# A search for a given density among crystals that contain platinum

The goal is a density of 13.95 g/cm³, within 0.40 g/cm³. There are 14 crystals that contain platinum to choose from, and each is calculated with PBEsol in GPAW only when needed.

The mean atomic mass of each candidate is already known and is listed below:

| candidate | mean atomic mass (u) |
|---|---|
| ZnPt (P4/mmm) | 130.23 |
| Pd3Pt3Si2Ge (P-6) | 114.81 |
| CeMg4Ag2Pt (R-3m) | 81.02 |
| Cu5PtSn6 (C2/m) | 102.09 |
| PtIr (Pmmn) | 193.65 |
| La2PtSi6 (Amm2) | 71.27 |
| MnNi6Pt (P4/mmm) | 75.27 |
| YZrPt4 (F-43m) | 160.08 |
| TaAl2Pt (Pmc2_1) | 107.50 |
| TiAlPtRu (P4mm) | 92.75 |
| VPdPtSi (Pmc2_1) | 95.13 |
| Pd3PtAs8 (R-3) | 92.81 |
| Fe9Ni2Pt (P4/mmm) | 67.92 |
| Sc2GaPt8Sb (R3m) | 153.50 |

The choice is guided by earlier results for crystals that contain platinum, where a higher density is mostly found together with a higher mean atomic mass.

The search begins with VPdPtSi, whose density is 11.22 g/cm³.

With the value below the target, ZnPt is chosen for its higher mean atomic mass of 130.23 u. It yields 15.48 g/cm³.

Drawing a straight line through the last two results gives a mean atomic mass of about 117.62 u. The closest remaining candidate is Pd3Pt3Si2Ge, at 114.81 u, which gives 13.15 g/cm³.

Here the search comes to an end without finding a suitable crystal. Based on the results and on the rule used to choose candidates, a mean atomic mass between 114.81 u and 130.23 u would be needed, but none of the untried candidates has one. For reference, the closest result was for Pd3Pt3Si2Ge, at 13.15 g/cm³.